At what biaxial strain in the (0001) plane does the minimum direct gap of NaInO2 (R-3m) reach 3.223 eV, within 0.009 eV? We answer this with HSE06@PBE calculations in GPAW 26.7.0. The structures used here come from an earlier relaxation with PBE. Only a fixed set of settings can be run: 0, +0.8, +1.6 and +2.4 %.

First run: at +2.4 %, we get 3.156 eV. Since the first setting was at the end of the list and gave a value that is too low, the remaining settings all lie on one side. We take +0.8 %. The result is 3.284 eV. From the last two runs, a linear estimate puts the target at about +1.56 %. We take +1.6 %, the closest available. It gives 3.222 eV. That falls within the tolerance. We are done after three runs.